### Finding the pressure that gives Mg2Ge (antifluorite) a chosen mean nearest-neighbour distance

The aim is to find the pressure that brings the mean nearest-neighbour distance of Mg2Ge (antifluorite) to 2.7218 Å, to within 0.0020 Å. Each run is a calculation with r2SCAN in VASP. Calculations are available only at 0, 1, 2 and 3 GPa.

A first run at 0 GPa yields 2.7517 Å. So far the value is too high. It is known that pressure usually brings the atoms closer together, and this points to 2 GPa as the next setting. The calculation there gives 2.7207 Å. This meets the target of 2.7218 Å within the tolerance, which ends the search.